**Screening crystals that contain antimony for a target effective electron mass**

The aim is to find, among 12 crystals that contain antimony, a crystal whose effective electron mass is 0.46 mₑ to within 0.02 mₑ. Candidates are calculated one after another using r2SCAN in the unnamed plane-wave code. The table below lists the band gap of each candidate, taken from previous calculations.

| candidate | structure | band gap (eV) |
|---|---|---|
| NbGa2SbO8 | Cm | 3.3 |
| AlSb | zinc blende | 1.5 |
| Al2In4SbAs3P2 | P1 | 0.8 |
| AlSbO3 | cubic perovskite | 1.5 |
| Cs2BiSbTe4 | C2/m | 1.0 |
| Al5SbAsP3 | R3m | 0.4 |
| SbNO | I2_12_12_1 | 1.6 |
| Al3InSb3As | R3m | 0.9 |
| AlGaSbAs | Cm | 0.7 |
| AlGa2SbAs2 | Pm | 0.6 |
| AlGaIn2Sb4 | P-4m2 | 0.4 |
| MgSiSbAs | I2_12_12_1 | 1.0 |

Earlier results for crystals that contain antimony show that those with a larger band gap mostly also have a larger effective electron mass. This relation guides the choice of the next candidate.

Al5SbAsP3 is calculated first. Its effective electron mass is 0.34 mₑ.

The last value being too low, Cs2BiSbTe4 follows, with a larger band gap of 1.0 eV. It returns 0.17 mₑ.

Cs2BiSbTe4 does not follow the expected trend: its result lies further from the target. This shows that band gap is not all that counts. The search continues. Being too low, the last result points to a larger band gap. NbGa2SbO8, with 3.3 eV, is calculated next and gives 0.45 mₑ.

This crystal therefore meets the requirement, and the search concludes after three runs.